Which of 15 crystals of space group I4/mmm reaches an elastic constant C13 of 85 GPa, to within 4 GPa? Candidates are calculated in turn with PET-OMAD-S in UPET 0.3.1. The table below lists the volume per atom of every candidate, taken from earlier calculations.

| candidate | volume per atom (Å³) |
|---|---|
| LaC2 | 16.568 |
| Mg2HgO3 | 11.438 |
| YSc2InN4 | 12.359 |
| Ca2Bi | 32.006 |
| LuCu2Si2 | 14.823 |
| SnPb2SeS2 | 25.873 |
| LaNi2Si2 | 15.836 |
| LaCo2Si2 | 15.534 |
| LuRu2Si2 | 15.851 |
| Sc3GaN4 | 10.774 |
| Ti3Nb2N5 | 9.824 |
| Al6Cu2Ru | 15.993 |
| Bi2SeO2 | 18.187 |
| Ca2ZnN2 | 15.619 |
| ZrTi2C3 | 10.953 |

The choice is guided by earlier results for crystals of space group I4/mmm: in these, a larger volume per atom mostly comes with a lower elastic constant C13.

The first candidate is Mg2HgO3, with an elastic constant C13 of 109 GPa. Since the result exceeds the target, the next choice is LaCo2Si2, whose volume per atom of 15.534 Å³ is larger. It yields 87 GPa. This is the crystal that matches 85 GPa, found after two runs.